**Screening point defects in crystals that contain gallium for a wanted value of change in volume per atom**

I want to find, among 12 point defects in crystals that contain gallium, one with a change in volume per atom of −2.3 % within 0.1 %. Each candidate is calculated separately with PBE+D3(BJ) in the unnamed code. The table below shows the distance to the site's neighbours for every candidate, taken from earlier calculations.

\begin{tabular}{lrrr}
\hline
candidate & crystal structure & defect & mean distance to neighbours (Å) \\
\hline
Ga8Se7S & Cm & Al-doped, cell of 32 atoms & 2.3979 \\
GaIn2Se3 & P1 & Sn-doped, cell of 36 atoms & 2.7480 \\
GaIn7TeSe7 & P3m1 & As-doped, cell of 64 atoms & 2.6043 \\
GaInSe2 & Pm & Zn-doped, cell of 32 atoms & 2.5020 \\
Ga3InSe4 & P3m1 & 16.7\% Sn & 2.7428 \\
Ga3InTeSe3 & P3m1 & P-doped, −0.75\% biaxial strain in the (0001) plane, cell of 32 atoms & 2.3187 \\
Al2Ga2Se3S & P3m1 & 12.5\% Cl & 2.6270 \\
Ga2In2TeSe3 & Cm & P-doped, +1\% biaxial strain in the (100) plane, cell of 32 atoms & 2.4428 \\
Ga2In2Se3S & P3m1 & Cd-doped, cell of 32 atoms & 2.6548 \\
Ga2Tl2Se3S & P3m1 & 8.33\% P & 2.3622 \\
Ga3InS4 & P3m1 & Pb-doped, cell of 32 atoms & 2.6881 \\
GaInS2 & R3m & Hg-doped, cell of 28 atoms & 2.5789 \\
\hline
\end{tabular}

Among point defects in crystals that contain gallium, a larger distance to the site's neighbours has mostly gone with a larger change in volume per atom in earlier results, and this guides my choice. My first choice is Pb-doped Ga3InS4, which gives 1.2 %. The result is above the target. Next I try P-doped Ga3InTeSe3, whose distance to the site's neighbours is smaller (2.3187 Å), and obtain −2.3 %. P-doped Ga3InTeSe3 gives −2.3 %, which lies within the tolerance. So the answer is P-doped Ga3InTeSe3, found in two runs.